Sought is the biaxial strain in the (0001) plane at which FeNiSi2O6 (R-3) has a mean nearest-neighbour distance of 1.714 Å, within 0.001 Å. Calculations with PBE in VASP are used. Calculations can be carried out only at -1, 0, +1 and +2 %.

A first run is made at +1 %, giving 1.709 Å. It is known that stretching a crystal usually moves its atoms apart. With the current value too low, +2 % was therefore chosen next, and 1.714 Å was obtained. Since the target is reached within the tolerance, the search is complete.